I searched for the pressure at which the mean nearest-neighbour distance of BaSrTi2Se6 (P4/mmm) comes to 2.6619 Å, with a tolerance of 0.0080 Å, running PBE in GPAW. My runs are limited to 0, 2, 4 and 8 GPa, with nothing in between.

At 0 GPa the first calculation gives 2.7279 Å. At this point the value is too high. Since pressure usually brings the atoms closer together, I moved to 4 GPa, which gave 2.6765 Å.

That moves toward the target but falls short, so I pushed on to 8 GPa. The result is 2.6353 Å. I ended up bracketing 2.6619 Å between 4 GPa and 8 GPa. These are adjacent settings and neither gets within the tolerance. Of the two, 4 GPa comes closest at 2.6765 Å, and linear interpolation puts the target at about 5.4 GPa.